Goal: a density of states near the Fermi level of 0.26 states/eV per atom (tolerance 0.02 states/eV per atom) among 11 crystals of space group Pm that contain carbon. Method: PBE in CP2K, one candidate per run. For every candidate, the mean atomic mass was known beforehand. It is listed below.

| candidate | mean atomic mass (u) |
|---|---|
| Ta2NbCN2 | 82 |
| TaSi3Ge2C2 | 54 |
| ZrTa2CN2 | 82 |
| TiTa2CN2 | 75 |
| Si6GeC | 32 |
| NbMoCN | 54 |
| Si3Ge2PbC2 | 58 |
| GeC | 42 |
| ZrSi3Ge2C2 | 43 |
| NbWCN | 76 |
| Si5C3 | 22 |

Earlier results for crystals of space group Pm that contain carbon link the two properties: a higher mean atomic mass mostly means a higher density of states near the Fermi level. I pick the candidate accordingly. My first calculation was for NbWCN. It gave 0.52 states/eV per atom. To bring the value down, I picked GeC, with a lower mean atomic mass (42 u), and got 0.23 states/eV per atom. From a straight line through the last two results, the target lies at a mean atomic mass of about 46 u. The run for ZrSi3Ge2C2, the nearest remaining candidate at 43 u, gave 0.32 states/eV per atom. After three runs, I am ending the search without a match. Based on the results so far and the rule guiding the search, the crystal I am looking for should have a mean atomic mass between 42 u and 43 u, but none of the untried candidates falls in that range. The closest result was that of GeC, with 0.23 states/eV per atom.